Which of 10 crystals that contain tin has an effective electron mass of 0.32 mₑ, within 0.01 mₑ? Candidates are calculated one at a time, using vdW-DF-C09 in SIESTA. Before these calculations, each structure was relaxed with PBEsol. Known values of the minimum direct gap, from earlier calculations, are as follows:

| candidate | structure | minimum direct gap (eV) |
|---|---|---|
| BaSn2PbO6 | P4/mmm | 1.55 |
| MgZnSn2O6 | R3 | 2.08 |
| SrCaSn2O6 | I-42m | 1.89 |
| SnPbO3 | cubic perovskite | 2.08 |
| HfSnO4 | P-4m2 | 1.94 |
| Si4SnC5 | P3m1 | 2.39 |
| Mg2GeSnO6 | R3 | 3.26 |
| Tl2SnPbIBr5 | Pmmm | 0.53 |
| Mg4SiSnO8 | F-43m | 3.20 |
| ZrSnPb2O6 | Fm-3m | 2.47 |

Earlier results cover crystals that contain tin. In these, the effective electron mass is mostly larger where the minimum direct gap is larger. The search uses this as a guide.

1. First up: Tl2SnPbIBr5, with a calculated effective electron mass of 0.12 mₑ.
2. The value lies below the target. A candidate with a larger minimum direct gap is needed. Mg4SiSnO8, at 3.20 eV, gives 0.32 mₑ.

The result matches 0.32 mₑ. This crystal is the answer.